# On the choice of biaxial strain in the (0001) plane for a given strain normal to the plane of NbSi5C6 (P3m1)

The aim is to find the biaxial strain in the (0001) plane at which the strain normal to the plane of NbSi5C6 (P3m1) reaches −0.530 %, within 0.050 %. This is determined by a series of PBEsol calculations in GPAW 26.7.0. Within this study, a crystal can be evaluated at -1.6, -0.8, +0.8 and +1.6 % only.

Starting at +0.8 %, one obtains −0.269 %.

So far the value is too high. It is known that a crystal that is stretched in a plane usually gets thinner across it. The search therefore moves to +1.6 %, and the result is −0.534 %.

The result at +1.6 %, −0.534 %, is sufficiently close to −0.530 %. In total, two runs were needed.

An interpolation between runs places the exact value of −0.530 % at approximately +1.588 %.